### A worked search: formation energy across crystals that contain indium

The task is to find a crystal with a formation energy of −1.9939 eV/atom among 11 crystals that contain indium. A result within 0.0700 eV/atom counts. We run PBE in Quantum ESPRESSO, one candidate at a time. Below is the known mean atomic mass of each candidate.

| candidate | mean atomic mass (u) |
|---|---|
| Ga2In2AsP3 (R3m) | 67.12 |
| AlIn2BN4 (I-42m) | 40.43 |
| Sc8AlInN10 (P-1) | 32.08 |
| AlIn2As2P (Imm2) | 72.91 |
| ScAlGa4In2O12 (P1) | 38.62 |
| Al2In3P5 (R3m) | 55.33 |
| MgGaInO4 (R3m) | 38.98 |
| InAg7O4 (C2/m) | 77.83 |
| Sc2Al3GaIn2O12 (R3) | 33.11 |
| InHg3O2 (Pmma) | 124.76 |
| ZnCrInFe (P4mm) | 72.01 |

In earlier results for crystals that contain indium, mean atomic mass and formation energy mostly rise together. So we pick candidates by their mean atomic mass.

We begin with InHg3O2. Its calculated formation energy is −0.1983 eV/atom. Too high, so the next pick has a lower mean atomic mass. That is AlIn2As2P, at 72.91 u, and it comes out at −0.3228 eV/atom. Since the value exceeds the target, the next candidate should have a lower mean atomic mass. This is Sc2Al3GaIn2O12, at 33.11 u, which yields −2.5609 eV/atom. From a straight line through the last two results, we expect the target near a mean atomic mass of 43.19 u. Among those left, AlIn2BN4 is nearest, with 40.43 u. There we get −0.2813 eV/atom. Above the target, so the next candidate should have a lower mean atomic mass. ScAlGa4In2O12, at 38.62 u, gives −1.9974 eV/atom. This crystal is the one we were looking for.